The question addressed is which of 12 crystals of space group I4/mmm that contain oxygen reaches a volume per atom of 14.41 Å³, within 0.30 Å³. The volume per atom is obtained candidate by candidate from vdW-DF-cx calculations in SIESTA.

The following table gives the known mean atomic mass for every candidate.

```
candidate  mean atomic mass (u)
Nb2O5                      38.0
Zr2HfO6                    50.8
Ba3SeO2                    87.2
La2NiO4                    57.2
BaO2                       56.4
La2PtO4                    76.7
Bi2SeO2                   105.8
La2PdO4                    64.0
P2SeO2                     34.6
Ca2GeO4                    31.0
As2SeO2                    52.2
Ca2SiO4                    24.6
```

For crystals of space group I4/mmm that contain oxygen, earlier results indicate that the volume per atom is mostly larger where the mean atomic mass is higher. This trend is used to choose the next candidate.

The search begins with Bi2SeO2, which gives 18.99 Å³.

As the result exceeds the target, the next candidate should have a lower mean atomic mass. La2PtO4, at 76.7 u, is chosen and yields 14.90 Å³.

A linear estimate from the two latest results gives a mean atomic mass of approximately 73.2 u. Of the candidates not yet calculated, La2PdO4 lies nearest at 64.0 u, and it yields 14.48 Å³.

Accordingly, this is the crystal sought, and the search is concluded.